The biaxial strain in the (001) plane at which the maximum zone-centre phonon frequency without LO shift of W3SeS5 (Cm) equals 412.9 cm⁻¹ within 0.8 cm⁻¹ is sought. Calculations are carried out with PBE+D3(BJ) in the unnamed plane-wave code. Only the settings 0, +1, +2 and +3 % are available for runs.

The initial setting is 0 %, for which the calculation gives 423.1 cm⁻¹. With the first run made at a limit of the range and its value too high, settings on only one side are left for consideration. +1 % is selected next. The result is 418.9 cm⁻¹. A linear estimate places the target at about +2.4 %. Since +2 % is the nearest setting available, the next run is made there, with a result of 414.6 cm⁻¹. The last step went in the right direction but not far enough, so the next run is made further on, at +3 %. It gives 410.8 cm⁻¹. Neither +2 % nor +3 % gives a result within the tolerance, although the target of 412.9 cm⁻¹ lies between their results and no setting exists between them. The nearest result is 414.6 cm⁻¹, obtained for +2 %. By straight-line interpolation, the target would be reached at about +2.4 %.